## Finding the biaxial strain in the (001) plane at which NiCu7 (Fm-3m) has a given mean nearest-neighbour distance

The task is to find the biaxial strain in the (001) plane at which NiCu7 (Fm-3m) has a mean nearest-neighbour distance of 2.5275 Å. A deviation of 0.0030 Å is allowed. Each run is a calculation with EAM, done in LAMMPS. The allowed settings are -2.4, -1.6, -0.8 and 0 %. We cannot run a calculation at any other setting.

First, a run at 0 %. This gives 2.5493 Å.

The value so far is too high. We know that stretching a crystal usually moves its atoms apart. So the next setting is -0.8 %, on the side this points to. It gives 2.5289 Å.

This value is close enough to the target of 2.5275 Å. The search stops here.